The question to be answered is which of 13 crystals that contain nickel has a formation energy of -0.3368 eV/atom, within 0.0600 eV/atom. The formation energy is calculated for one candidate at a time with PBEsol in the unnamed plane-wave code.

Values of mean atomic mass, already available for all candidates, are listed here.

```
candidate           mean atomic mass (u)
TiZn3NiSiO8 (R3m)                     33
ZnIn2Ni (P-3m1)                       88
In2NiF4 (I4/mmm)                      52
NiPd (I4_1/amd)                       83
CoNiPd4Sn2 (Pmmm)                     98
Ni2Si2Ge (I4/mmm)                     49
Fe3NiSi2 (Amm2)                       47
TiCoNiSi6 (Imm2)                      37
Al3CoNi2 (P-3m1)                      43
MnFeNi5Pt (Immm)                      75
NiPdSiGe (P2_1/m)                     66
TaAl3Ni2 (P4/mmm)                     63
MnFe2Co3Ni6 (Pmm2)                    58
```

For crystals that contain nickel, earlier results indicate that the formation energy is mostly higher where the mean atomic mass is higher. This trend is used in choosing the next candidate.

The first candidate chosen is Ni2Si2Ge. Its formation energy is calculated as -0.1719 eV/atom. Since the result exceeds the target, the next candidate should have a lower mean atomic mass. Al3CoNi2 is chosen (43 u), and -0.6317 eV/atom is obtained. The linear estimate from the last two results is a mean atomic mass of about 47 u. Since Fe3NiSi2, at 47 u, is the closest candidate remaining, it is calculated next, giving -0.3542 eV/atom. Since the target of -0.3368 eV/atom is met within the tolerance, this crystal is taken as the answer.